Among 14 films with (11-20) faces, we look for an ionisation energy of 5.400 eV within 0.090 eV, running LDA calculations in SIESTA for one candidate at a time. All structures have already been relaxed with PBEsol, and we use them as they are. Earlier calculations provide the band gap of each candidate, listed below.

```
candidate,crystal structure,film,band gap (eV)
Al2TeC(11-20),R3m,10.8 Å,0.518
Zn5Se2S3(11-20),R3m,3.9 Å,3.298
Si3SnC4(11-20),P3m1,8.0 Å,0.233
MgZnCd2O4(11-20),P3m1,6.8 Å,1.032
CaAlAs(11-20),P3m1,5.9 Å,0.287
GeSe(11-20),R3m,3.9 Å,0.862
AlGa4P5(11-20),R3m,7.7 Å,1.124
LiNbO3(11-20),R3c,5.1 Å,3.461
InTlS2(11-20),P6_3/mmc,7.7 Å,1.312
TiSiC2(11-20),R3m,9.5 Å,0.722
Al2O3(11-20),R-3,7.2 Å,3.437
GeSn(11-20),R-3m,"6.5 Å, H-capped",0.858
In2AsP(11-20),R3m,10.6 Å,0.907
ScGa2InN4(11-20),P3m1,5.0 Å,0.986
```

The choice follows a trend from earlier results for films with (11-20) faces: where the band gap is larger, the ionisation energy is mostly higher. The search begins with LiNbO3(11-20). Its ionisation energy is 6.523 eV. Too high. We therefore turn to InTlS2(11-20), whose band gap is smaller at 1.312 eV, and obtain 5.497 eV. A linear estimate from the last two results suggests a band gap of roughly 1.109 eV. The closest remaining candidate is AlGa4P5(11-20), with 1.124 eV, whose calculation yielded 5.450 eV. With this result the crystal matches 5.400 eV, and the search stops after three runs.